We want to find the biaxial strain in its plane at which WMoS4 (single layer) has an electron affinity of 3.693 eV, give or take 0.030 eV. To do so, we run calculations with HSE06@PBE in GPAW 26.7.0. The atomic positions and cell shapes come from an earlier relaxation with PBE, a different method from the one used for the values themselves. It helps to keep in mind that the calculations cover just -2, -1, 0, +1 and +2 %, and nothing beyond these settings.

The search opens at +2 %, with a result of 4.069 eV.

The first run already used a setting at one end of the available range, and its result came out too high. That leaves only settings on one side to try, so the next run uses 0 %. It gives 3.741 eV.

The result has moved toward the target but has not reached it, so we continue to -1 % and get 3.610 eV.

No available setting hits the target. The neighbouring settings -1 % and 0 % bracket 3.693 eV, yet both results miss it by more than the tolerance allows. The nearest is 0 %, which gives 3.741 eV, and a linear estimate between them places the target at roughly -0.4 %.